We look for the pressure that brings the Fermi velocity of TaC (rock salt) to 9.77 ×10⁵ m/s, allowing a tolerance of 0.01 ×10⁵ m/s. The calculations use PBEsol in VASP 6.6.1. Since calculations could be done at 0, 2.5, 5, 7.5 and 10 GPa only, the question must be answered among these values.

A first calculation at 10 GPa yields 9.81 ×10⁵ m/s. The first run used a setting at the end of the available range, and its result was too high. Only settings on one side therefore remain, and the next to try is 5 GPa, which gives 9.72 ×10⁵ m/s.

The linear estimate from the last two runs is about 7.8 GPa. The nearest setting we can use is 7.5 GPa, giving 9.77 ×10⁵ m/s. This is within the tolerance, so the search ends here.